For HfTiPb2O6 (P4mm), we look for the biaxial strain in the (110) plane that brings the strain normal to the plane to 1.265 %, within 0.100 %. Each run uses MACE-MPA-0 in MACE. Here the calculations cover -1.6, -0.8, +0.8 and +1.6 % and no other settings.

The first run, at +0.8 %, gives −0.593 %.

Right now we are too low. Here the physics helps: a crystal that is stretched in a plane usually gets thinner across it. That points us to −1.6 %, which gives 1.216 %. We are within the tolerance now, so we can stop. In total it takes two runs.